This memo tracks a search over 12 elemental crystals. Target net spin moment per atom: 6.03 μB, within 0.30 μB. Runs use PBE in VASP, one crystal at a time. The candidates and their mean nearest-neighbour distance, as found in earlier calculations, are as follows.

| candidate | mean nearest-neighbour distance (Å) |
|---|---|
| Tb (hcp) | 3.561 |
| Co (Fd-3m) | 2.432 |
| Co (Fmmm) | 2.392 |
| Co (I4/mmm) | 2.433 |
| Sm (R-3m) | 3.774 |
| Co (P6_3/mmc) | 2.479 |
| Sm (hcp) | 3.771 |
| Gd (bcc) | 3.502 |
| Ni (I4/mmm) | 2.482 |
| Mn (I4/mmm) | 2.511 |
| Fe (Fd-3m) | 2.471 |
| Nd (bcc) | 3.458 |

Guide for the choice: among elemental crystals, a larger mean nearest-neighbour distance has mostly come with a larger net spin moment per atom in earlier results.

Co (I4/mmm) is calculated first and gives 1.73 μB. The value falls short. A crystal with a larger mean nearest-neighbour distance should help. Nd, at 3.458 Å, gives 4.12 μB. The result is below target. We move to a larger mean nearest-neighbour distance and pick Sm (R-3m) (3.774 Å). Result: 6.59 μB. By a straight line through the last two results, the target lies near 3.702 Å in mean nearest-neighbour distance. Sm (hcp) is closest at 3.771 Å. It gives 6.65 μB. Sm (hcp) breaks the rule of thumb. Its result is further from the target, so the mean nearest-neighbour distance alone is not enough. The search continues. With the result above the target, Tb is chosen for its smaller mean nearest-neighbour distance of 3.561 Å. It gives 5.98 μB. Tb gives 5.98 μB. This is within tolerance. Done in five runs.